This memo records a search for the biaxial strain in the (0001) plane at which TiMnO3 (R-3) has a volume per atom of 10.527 Å³, within 0.030 Å³, using rigid-ion Morse in LAMMPS. The set of permitted settings is -4.5, -3, -1.5 and 0 %. Runs outside this set are not possible.

At 0 %, the first result is 11.216 Å³. Value so far: too high. Known behaviour: stretching a crystal usually gives it more volume. Next setting: -3 %, result 10.764 Å³.

A straight line through the last two runs reaches the target at about -4.6 %. The nearest available setting is -4.5 %, which gives 10.541 Å³. This satisfies the tolerance, so no further runs are needed. Total: three runs.